We want to find the pressure at which LaAlO3 (cubic perovskite) has a volume per atom of 10.56 Å³, give or take 0.03 Å³. The runs use PBE in GPAW. The settings available for a run are 0, 3, 6, 9 and 12 GPa, and nothing in between.

At 0 GPa, the first calculation comes out at 11.14 Å³. The result so far is too high. Since pressure lowers the volume per atom, the next run moves to 3 GPa, which gives 10.98 Å³. A straight line through the last two runs reaches the target at about 10.9 GPa. The nearest available setting is 12 GPa, which gives 10.55 Å³. This is within the tolerance of the target, so the search stops here.